# Finding the share of Mn replaced by Fe that gives LiMnAsO4 (Pnma) a chosen lattice parameter b

The question here is at which share of Mn replaced by Fe the lattice parameter b of LiMnAsO4 (Pnma) reaches 6.0670 Å, within 0.0040 Å. We answer it with calculations using r2SCAN in the unnamed code. Calculations are available only at the following settings: 0, 25, 50, 75 and 100 %.

Starting at 25 %, we obtain 6.1260 Å. The result is above the target. A single run does not tell us the direction, so a second one follows at 75 %, giving 6.0788 Å. That moved in the right direction but fell short, so we go on to 100 % and get 6.0584 Å. Neither 75 % nor 100 %, which are adjacent settings, gives a result within the tolerance, although 6.0670 Å falls between their results. Of the two, 100 % is closer, with 6.0584 Å. A linear estimate places the crossing at about 89 %.